Among 8 crystals of space group Fmm2 that contain sulfur, we seek one with an effective hole mass of 0.831 mₑ (within 0.030 mₑ). Candidates are calculated singly, with PBEsol in VASP 6.6.1, until one meets this.

The following table shows the band gap of the candidates, as found in earlier calculations.

```
candidate,band gap (eV)
Zn2Cd2TeSeS2,0.70
CsRbPt3S4,1.45
Zn2Cd2Se3S,0.83
Mg2Hg2SeS3,0.90
Mg2Hg2Se3S,0.65
Zn2Cd2SeS3,1.15
MgCu2SiSe2S2,1.21
Cs2Pt3Se2S2,1.35
```

Since earlier results for crystals of space group Fmm2 that contain sulfur show the effective hole mass mostly to be larger when the band gap is larger, the candidates are chosen with this in mind.

For the first candidate, Mg2Hg2SeS3, the effective hole mass comes out at 0.295 mₑ.

The result is below the target. We therefore move to a larger band gap and take CsRbPt3S4 (1.45 eV), which gives 1.143 mₑ.

The last two results, taken on a straight line, point to a band gap of about 1.25 eV. We therefore take MgCu2SiSe2S2, whose band gap of 1.21 eV is nearest, and obtain 0.466 mₑ.

From the last two results, a straight line suggests a band gap of about 1.34 eV. The remaining candidate closest to this is Cs2Pt3Se2S2 (1.35 eV), giving 1.017 mₑ.

At this point the search stops. To fit, a crystal would need a band gap somewhere between 1.21 eV and 1.35 eV, as the rule behind the search and the values obtained so far suggest. None of the untried candidates has a band gap in that interval. The nearest value was 1.017 mₑ, for Cs2Pt3Se2S2.